Search over pressure for a chosen volume per atom in Ge3PbTe4 (R3m)

At which pressure does the volume per atom of Ge3PbTe4 (R3m) come to 28.647 Å³, within 0.100 Å³? Calculations with HSE06 in VASP are used to answer this. Calculations are available only at the following settings: 0, 1, 2 and 3 GPa.

At 0 GPa, the first run yields 30.445 Å³. The next run uses 2 GPa and gives 28.654 Å³. This choice follows from the value so far being too high, since pressure lowers the volume per atom. The result agrees with the target of 28.647 Å³ within the tolerance, so the search stops here.